How to set the biaxial strain in the (110) plane so that GaSb (zinc blende) reaches a chosen minimum direct gap

At what biaxial strain in the (110) plane does GaSb (zinc blende) reach a minimum direct gap of 0.93 eV, to within 0.02 eV? Calculations with mBJ in VASP can settle this. Before these calculations, the structures had been relaxed with a different method, PBEsol. The choice is limited to -1, 0, +1 and +2 %, so any answer has to be one of those.

A first calculation at 0 % comes out at 0.89 eV. Too low, but a single run doesn't show the trend. A second run at +1 % gives 0.70 eV. The change went the wrong way, so the next setting is −1 %, on the other side, giving 0.94 eV. That meets the target within the tolerance, and the search ends here. For exactly 0.93 eV, interpolation between the runs gives about −0.80 %.